My question here is simple: what strain along [100] under uniaxial stress brings the transverse strain of Co3Ni4Cu (P4mm) to 0.45 %, give or take 0.06 %? To find out, I ran EAM calculations in LAMMPS. I could only run the calculations at -2, -1, +1 and +2 %, so the answer has to come from those settings.

At −2 %, the result is 0.61 %. So far the value was too high. It is well established that a crystal that is stretched in one direction usually shrinks across it, so the next setting to try was +1 %, and it gave −0.31 %. The target falls somewhere between −2 % and +1 %. At −1 %, between the two, I get 0.31 %. In the end no setting did the job. −2 % and −1 % are neighbours in the range, and the target of 0.45 % lies between their results, but neither lands within the tolerance. The closer of the two is −1 %, with 0.31 %. A straight line between them would reach the target at about −1.5 %.